We want the pressure that brings the mean nearest-neighbour distance of LaAuGe (P6_3mc) to 2.796 Å, allowing 0.001 Å either way. Calculations with r2SCAN in the unnamed plane-wave code settle this. We can only run the calculation at 0, 0.5, 1, 1.5 and 2 GPa.

To begin with, we calculate at 2 GPa and get 2.787 Å.

With the value too low at this point, the physics helps: pressure usually brings the atoms closer together. Following that, the next setting is 1.5 GPa, which gave 2.791 Å.

A linear estimate based on the last two runs gives about 0.88 GPa. The closest available choice is 1 GPa, which yields 2.795 Å.

That is within the tolerance, so the search stops here.